Searching among crystals that contain sodium for a chosen Young's modulus

We seek a crystal with a Young's modulus of 68.8 GPa, within 2.0 GPa, among 11 crystals that contain sodium. Each candidate is calculated in turn with PBE, using GPAW. The volume per atom of every candidate is known from earlier calculations. The following table collects these values.

```
candidate,structure,volume per atom (Å³)
NaYS2,R-3m,22.9
Na2Li2TeSe,R3m,25.5
Na4I3Cl,Pm-3m,32.3
NaSrIn3P4,P-43m,28.3
NaLi2AgSe2,P-4m2,21.5
Na4VSbAs4,I222,27.7
NaLiSc2Se4,P4/mmm,21.1
Na2Se,P6_3/mmc,23.5
Na3Li4AgSe4,P-43m,22.1
NaInF4,R-3m,13.3
NaZnH3,cubic perovskite,10.0
```

In crystals that contain sodium, the Young's modulus and the volume per atom have mostly varied in opposite directions in earlier results. The search relies on this tendency when choosing candidates.

The first candidate is Na4I3Cl. Its Young's modulus comes out as 22.9 GPa. Since the result is too low, a candidate with a smaller volume per atom is chosen. NaLi2AgSe2 has a volume per atom of 21.5 Å³ and gives 36.8 GPa. This result is too low. A crystal with a smaller volume per atom is taken next. This is NaInF4, with a volume per atom of 13.3 Å³, and it gives 57.1 GPa. The value falls short of the target, so the search moves to a smaller volume per atom. The next candidate, NaZnH3, has 10.0 Å³. It yields 69.6 GPa. It meets the target of 68.8 GPa within the tolerance. The search ends after four runs.